For ZnS (P6_3mc), the strain along [0001] under uniaxial stress is sought at which its volume per atom comes to 19.446 Å³, within 0.010 Å³, by means of PBEsol calculations performed with VASP. Calculations are available only at -1, 0, +1 and +2 %, so the answer can be given only in terms of these settings.

A first calculation at 0 % gives a value of 19.242 Å³. It is established that stretching a crystal usually gives it more volume. As the value found up to this point is too low, the search continued at +1 %, where the calculation gave 19.338 Å³. From a straight line through the last two results, the target should be reached at about +2.1 %, and the run at the nearest available setting, +2 %, yields 19.439 Å³. No further calculation is required, as this result already lies within the tolerance.